Search among crystals that contain aluminium for a target transverse speed of sound

The question was which of 15 crystals that contain aluminium came to a transverse speed of sound of 4.5 km/s, within 0.1 km/s. Candidates were calculated one after the other with PET-MAD-S 1.6 in UPET 0.3.1. Known beforehand, the mean atomic mass of each candidate is listed below.

\begin{tabular}{lr}
\hline
candidate & mean atomic mass (u) \\
\hline
AlGa4N5 (R3m) & 37.59 \\
Al3B2As3P2 (Imm2) & 38.93 \\
Ti3Al2Mo3C4 (P-3m1) & 44.45 \\
Ti3Al2RuN2 (P3m1) & 40.83 \\
Al3SbAs2 (I-4m2) & 58.76 \\
AlGaInP3 (I4mm) & 50.74 \\
Al4GaN5 (R-3m) & 24.77 \\
Al4Ga2Sb5As (Cm) & 77.59 \\
AlCuRu (half-Heusler) & 63.87 \\
AlGaIn4N6 (P3m1) & 53.34 \\
AlInSbP (Pmm2) & 73.63 \\
CsAlH4 (Pnma) & 27.32 \\
AlIn5SbAs3N2 (P1) & 81.30 \\
Y6AlGaC2 (Fm-3m) & 65.42 \\
AlGa3Sb2P2 (P3m1) & 67.70 \\
\hline
\end{tabular}

Guide for the choice: in earlier results for crystals that contain aluminium, those with a higher mean atomic mass mostly had a lower transverse speed of sound. First candidate: AlGa3Sb2P2. Its transverse speed of sound came out as 2.8 km/s. Result too low. Moved to a lower mean atomic mass with Ti3Al2Mo3C4 (44.45 u): 4.2 km/s. A linear estimate gave a mean atomic mass of about 39.47 u for the target. Among the remaining crystals, Al3B2As3P2 (38.93 u) came nearest. It gave 4.2 km/s. Below target, so the search went to AlGa4N5, whose mean atomic mass of 37.59 u is lower. Result: 4.5 km/s. That matched the target of 4.5 km/s within the tolerance, and the search among crystals stopped here.